### Screening crystals that contain barium for a target formation energy

Which of 11 crystals that contain barium has a formation energy of −0.401 eV/atom, to within 0.100 eV/atom? To answer this, candidates are calculated one after another with r2SCAN, using the unnamed plane-wave code. For each candidate, the volume per atom has been determined in earlier calculations. These values are as follows.

| candidate | structure | volume per atom (Å³) |
|---|---|---|
| Ba2TaRuO6 | Fm-3m | 13.33 |
| Ba2Sr3Ta2Nb2O15 | P3m1 | 13.77 |
| BaLiPrTeO6 | F-43m | 12.61 |
| BaSrZrSnO6 | I4/mmm | 14.17 |
| BaSrO4 | P4/mmm | 15.38 |
| Ba2LiReO6 | Fm-3m | 13.40 |
| Ba3Ca3AlBiO2 | P-4m2 | 27.58 |
| Ba3GaO5 | I4/mcm | 17.19 |
| Ba10Al10InSn | Pmm2 | 32.87 |
| Ba3N | P6_3/mcm | 46.03 |
| BaSrZrPbO6 | Pmmm | 14.95 |

For crystals that contain barium, a larger volume per atom has mostly been accompanied by a higher formation energy in earlier results. This relation is used to direct the search.

The search started from BaSrO4, for which the calculated formation energy is −2.055 eV/atom.

The result lies below the target. Accordingly, Ba3Ca3AlBiO2 was selected, whose volume per atom of 27.58 Å³ is larger. Its calculation yielded −1.488 eV/atom.

Because the result is too low, a candidate with a larger volume per atom followed, namely Ba3N with 46.03 Å³. The calculated value is −0.454 eV/atom.

This crystal meets the requirement, and the search is accordingly closed.